### Finding a crystal with a target longitudinal speed of sound among crystals that contain sodium

Which of 9 crystals that contain sodium has a longitudinal speed of sound of 2.3 km/s, within 0.2 km/s? We answer this by calculating the longitudinal speed of sound with MACE-MPA-0 in MACE, one candidate after the other.

For each candidate, the volume per atom is already available from earlier calculations. The values are as follows.

| candidate | volume per atom (Å³) |
|---|---|
| NaBiTe2 (Fdd2) | 34.328 |
| NaLi7B4O10 (P1) | 9.861 |
| Na3NbH6O7 (R3) | 10.498 |
| NaScZr2O6 (Fm-3m) | 14.231 |
| NaIn2 (I4/mmm) | 26.947 |
| NaSbS2 (R-3m) | 23.525 |
| NaLi2Ga3Se3S3 (P31m) | 18.994 |
| Na2BeSiO4 (Pc) | 11.120 |
| NaLi4Ag3S4 (P-43m) | 18.740 |

To choose the next candidate, the workflow relies on earlier results for crystals that contain sodium: in these, a larger volume per atom mostly comes with a lower longitudinal speed of sound. The search begins with NaSbS2, whose longitudinal speed of sound is 4.4 km/s. Since the value is too high, we pick NaBiTe2, whose volume per atom is larger at 34.328 Å³. The calculation gives 2.4 km/s. Its result is within the tolerance, so the search stops here with this crystal as the answer.